We want the biaxial strain in the (111) plane at which BaSrZr2O6 (Fm-3m) has a density of 5.74 g/cm³, give or take 0.01 g/cm³. The runs below use rigid-ion Morse in LAMMPS 22 Jul 2025. You can't pick an arbitrary value here. Runs are possible only at -0.8, 0, +0.8 and +1.6 %.

The run at -0.8 % is the starting point, and it yields 5.78 g/cm³.

The value so far is too high. Since stretching a crystal usually lowers its density, the next setting to try is 0 %, and that gives 5.73 g/cm³. That is within the tolerance, so the search stops here.